**The share of Re replaced by Os at which Re (hcp) attains a given mean nearest-neighbour distance**

The share of Re replaced by Os is sought at which Re (hcp) has a mean nearest-neighbour distance of 2.6987 Å, within 0.0060 Å, using calculations with PBEsol in VASP. No settings other than 0, 12.5, 50, 87.5 and 100 % were accessible to the calculations.

The search starts at 12.5 %, which gives 2.7187 Å.

The value exceeds the target, and the way to go is not yet known. A run at 0 % gives 2.7312 Å.

A linear estimate from the last two runs puts the target near 33 %. The closest setting available is 50 %, which gives 2.6864 Å.

Between the neighbouring settings 12.5 % and 50 % the value passes through the target of 2.6987 Å, but neither result is within the tolerance. Of the two, 50 % comes closest, with 2.6864 Å. Interpolating linearly, the target would be reached near 36 %.

Each run described above appears in the table below, in the order carried out.

| share replaced (%) | mean nearest-neighbour distance (Å) |
|---|---|
| 12.5 | 2.7187 |
| 0 | 2.7312 |
| 50 | 2.6864 |